A search for minimum optical phonon frequency among crystals that contain antimony

This search uses LDA in GPAW to calculate the minimum optical phonon frequency of 10 crystals that contain antimony, one at a time, until one comes to 175 cm⁻¹ within 5 cm⁻¹.

For every candidate, earlier calculations provide the volume per atom, listed below.

```
candidate	structure	volume per atom (Å³)
Al2GaSbAs2	I-4m2	24.27
GaB2SbAs2	I-4m2	17.49
LuPtSb	half-Heusler	21.75
LuPdSb	half-Heusler	21.50
NbRuSb	half-Heusler	18.67
In4SbAs2P	P-42m	28.00
MgCuSb	half-Heusler	18.78
TaNbSb2	Imm2	20.15
GaSb	wurtzite	27.57
LuNiSb	half-Heusler	18.95
```

The choice is guided by a trend seen earlier for crystals that contain antimony: those with a larger volume per atom tend to have a lower minimum optical phonon frequency.

We start with GaSb. Its minimum optical phonon frequency comes out at 36 cm⁻¹. That is too low, so a crystal with a smaller volume per atom is next: NbRuSb, whose volume per atom is 18.67 Å³. It gives 192 cm⁻¹. A linear estimate from the last two results points to a volume per atom of about 19.64 Å³. The closest remaining candidate is TaNbSb2 (20.15 Å³), which gives 108 cm⁻¹. A straight line through the last two results puts the target at a volume per atom of about 18.97 Å³. Of the crystals left, LuNiSb comes nearest, at 18.95 Å³, and gives 167 cm⁻¹. By a straight line through the two latest points, the target corresponds to a volume per atom of about 18.79 Å³. We pick MgCuSb, at 18.78 Å³, and get 172 cm⁻¹. That is a match, which ends the search after five runs.